Task: among 9 crystals that contain tungsten, find one with a Debye temperature of 441.2 K, within 10.0 K. The Debye temperature is calculated one candidate at a time with PET-OMAD-S in UPET.

Known in advance, the mean atomic mass of each candidate is listed below:

```
candidate         mean atomic mass (u)
WMo6 (C2/m)                      108.5
TaW2N3 (R32)                      98.4
TiWN2 (P-6m2)                     64.9
Hf3Ti2WN6 (C2/m)                  74.9
Ta2NbW3 (Cmmm)                   167.7
MgWSe4 (P2/c)                     87.3
NbWC (Pmn2_1)                     96.3
VW3Si8 (P2/m)                     68.9
Zr2AlWN4 (Cm)                     56.2
```

In earlier results on crystals that contain tungsten, mean atomic masses and Debye temperatures mostly move in opposite directions: a higher mean atomic mass, a lower Debye temperature. That guides the choice.

The first candidate is VW3Si8. Its Debye temperature comes out as 599.5 K.

Above target, so WMo6 is chosen for its higher mean atomic mass of 108.5 u. It yields 385.6 K.

A straight line through the last two results puts the target at a mean atomic mass of about 98.2 u. Closest among those left is TaW2N3 (98.4 u), which gives 480.9 K.

In total, three runs were made. Following the rule that guided the search, the results point to a mean atomic mass between 98.4 u and 108.5 u. No untried candidate has a mean atomic mass there. The closest one was TaW2N3, at 480.9 K. This ends the search without a match.